## How the pressure changes the effective hole mass of WSiSn2O8 (R3m)

Here is our question. At which pressure does the effective hole mass of WSiSn2O8 (R3m) reach 2.885 mₑ, within 0.010 mₑ? We answer it with PBEsol calculations in VASP. Only the following settings can be chosen for a run: 0, 0.5, 1 and 2 GPa.

We begin at 0 GPa. The first run gives 3.146 mₑ.

The first run sat at one end of the range of settings, and its result came out too high. That leaves settings on one side only. The next run, at 0.5 GPa, gives 3.080 mₑ.

From the last two runs, a linear estimate gives about 1.98 GPa. The nearest available setting is 2 GPa. It yields 2.891 mₑ.

That is what we wanted. The target of 2.885 mₑ is reached within the tolerance, and the search ends after three runs.

The next table repeats each run from the steps above. The rows follow the order of the runs.

| pressure (GPa) | hole mass (mₑ) |
|---|---|
| 0 | 3.146 |
| 0.5 | 3.080 |
| 2 | 2.891 |